### Finding the pressure that gives SeS2 (C2) a chosen minimum direct gap

We want to find the pressure at which SeS2 (C2) has a minimum direct gap of 1.84 eV, give or take 0.05 eV. To get there we run G0W0@PBE calculations in ABINIT. These calculations use structures that were relaxed with a different method, PBE+D3(BJ). Keep in mind that runs are possible only at 0, 1, 2 and 4 GPa, and at no other setting.

The first run is at 0 GPa, and it gives 2.44 eV.

Since the first run sat at one end of the range and its value was already too high, there is only one direction left to go. So we move to 2 GPa, which gives 1.86 eV.

This result is close enough to the target of 1.84 eV, which ends the search.